### Search over biaxial strain in the (0001) plane for the volume per atom of Li2ZrN2 (P-3m1)

Question: at which biaxial strain in the (0001) plane does the volume per atom of Li2ZrN2 (P-3m1) reach 10.50 Å³, within 0.02 Å³? The answer is obtained from MACE-MPA-0 calculations in MACE 0.3.16. Calculations are available only at -1.6, -0.8, 0, +0.8 and +1.6 %.

At 0 %, the calculation yields 10.38 Å³. The result is too low. The next setting, +1.6 %, was taken on the side indicated by the fact that stretching a crystal usually gives it more volume. It gave 10.63 Å³.

By a linear estimate from the two latest runs, the target lies at about +0.77 %. The run is made at +0.8 %, the nearest possible setting, and gives 10.51 Å³. This is within the tolerance of the target, and the search ends.